Which of 12 crystals of two elements has a volume per atom of 11.3 Å³, within 0.9 Å³? The volume per atom is calculated with PBE in Quantum ESPRESSO 7.5 for one candidate at a time. The following table gives the known mean atomic mass of each candidate.

```
candidate	structure	mean atomic mass (u)
GaBi	zinc blende	139.4
PdO2	rutile	46.1
BaSe2	C2/c	98.4
Bi7Sb	R3m	198.1
MnIn4	Im-3m	102.8
RhRu	CsCl type	102.0
NbCo3	Cu3Au type	67.4
SrSi2	I4_1/amd	47.9
AgW4	Fmmm	168.6
MnCu	R-3m	59.2
Ca2Ag7	Cmcm	92.8
W3Mo	P4_2/mmc	161.9
```

Since earlier results for crystals of two elements show a higher mean atomic mass mostly going with a larger volume per atom, the candidates are chosen accordingly.

The first candidate is Ca2Ag7, and its volume per atom comes out as 21.1 Å³.

With the result above the target, PdO2 is chosen for its lower mean atomic mass of 46.1 u. It gives 11.2 Å³.

Since this is within the tolerance of the target value, this crystal is the one that was looked for, found after two runs.